### Search over biaxial strain in the (001) plane for a target mean nearest-neighbour distance in CaLi4N2 (I4_1/amd)

For CaLi4N2 (I4_1/amd) we set out to find the biaxial strain in the (001) plane at which its mean nearest-neighbour distance reaches 2.0360 Å, within 0.0020 Å, by calculation with PBEsol in VASP 6.6.1. The calculations could only be carried out at -2.4, -1.2, 0, +1.2 and +2.4 %, so the answer has to be read from these settings.

The first run, at 0 %, gave 2.0172 Å.

Since stretching a crystal usually moves its atoms apart, and the value found so far was too low, the search shifted to +2.4 %, where the result was 2.0357 Å.

This lies within the tolerance, so the search ended here after two runs.